### Band gap of crystals that contain chlorine and selection of a candidate

Among 9 crystals that contain chlorine, a crystal with a band gap of 6.17 eV ± 0.20 eV is sought. Candidates are calculated one after another using FLEUR MaX-R8.1 at the LDA (VWN) level. The geometries were taken from an earlier relaxation with PBEsol. The candidates and their previously known mean atomic masses are as follows.

\begin{tabular}{lr}
\hline
candidate & mean atomic mass (u) \\
\hline
Cs2GaAuCl6 (Fm-3m) & 74.52 \\
Cs2AgSbCl6 (Fm-3m) & 70.81 \\
NiAgAsCl (R3m) & 69.23 \\
Cs2Ca2BrCl5 (Cmmm) & 60.31 \\
LiCl (rock salt) & 21.20 \\
MgZr2As3Cl (P4/mmm) & 66.71 \\
Rb4PCl (P-6m2) & 68.05 \\
Rb2CaSnBrCl5 (Amm2) & 58.69 \\
LiAgCl2 (R-3m) & 46.43 \\
\hline
\end{tabular}

Earlier results for crystals that contain chlorine show that those with a higher mean atomic mass mostly have a smaller band gap. This is used to guide the choice of candidates. The search begins with MgZr2As3Cl, giving 0.00 eV. As the last result is too low, LiCl, with a lower mean atomic mass (21.20 u), was calculated next and gave 6.22 eV. This is within the tolerance of the target, so this crystal is the one sought, and the search was ended after two runs.